## Setting the maximum zone-centre phonon frequency without LO shift of CaCO3 (R-3c) by pressure

At what pressure does the maximum zone-centre phonon frequency without LO shift of CaCO3 (R-3c) reach 1432.64 cm⁻¹, within 2.00 cm⁻¹? Calculations with PBEsol in VASP answer this. The available settings are 0, 2, 4 and 6 GPa. No others can be computed.

At 4 GPa, the result is 1455.03 cm⁻¹. The result lies above the target. Which way to move is not yet clear, so a second run follows at 2 GPa. It gives 1443.69 cm⁻¹. The linear estimate from the last two runs is about 0.1 GPa. We take 0 GPa, the nearest available, and obtain 1431.68 cm⁻¹. Close enough to the target of 1432.64 cm⁻¹. The search ends after three runs.